Search over pressure for a given mean nearest-neighbour distance of GaGeBiSe4 (I-4m2)

For GaGeBiSe4 (I-4m2), the pressure is sought at which the mean nearest-neighbour distance equals 2.732 Å within 0.003 Å. The search uses SevenNet-l3i5 as implemented in SevenNet 0.13.0. It should be borne in mind that the workflow permits runs at 0, 1, 2, 3 and 4 GPa alone.

At 0 GPa, the starting point, the result is 2.746 Å. The value so far is too high. Since pressure usually brings the atoms closer together, the next setting lies on the side this indicates, and 1 GPa gives 2.732 Å. This falls within tolerance, so the search is complete after two runs.